This study searches among 8 crystals of space group P-4m2 that contain bismuth for one with a Young's modulus of 60.62 GPa, to within 2.00 GPa, calculating candidates one by one with PET-MAD-S 1.6 in UPET. The volume per atom of each candidate is already known from earlier calculations and is listed in the table below.

```
candidate   volume per atom (Å³)
Cs2AgBiSb2                39.864
Rb3KBi8                   36.863
GaInBiAs                  30.146
AlGaBi2                   32.253
In5TlBi6                  30.772
AlInBi2                   35.196
Al4Bi3As                  29.783
RbK3Bi8                   36.253
```

The search is guided by a trend seen in earlier results for crystals of space group P-4m2 that contain bismuth, where a larger volume per atom mostly comes with a lower Young's modulus. The first candidate is AlInBi2, and its Young's modulus comes out as 54.01 GPa. To raise the value toward the target, we move to a smaller volume per atom with AlGaBi2, whose volume per atom is 32.253 Å³. Its result is 59.68 GPa. The result falls within the tolerance, so this crystal is the one sought, found after two runs.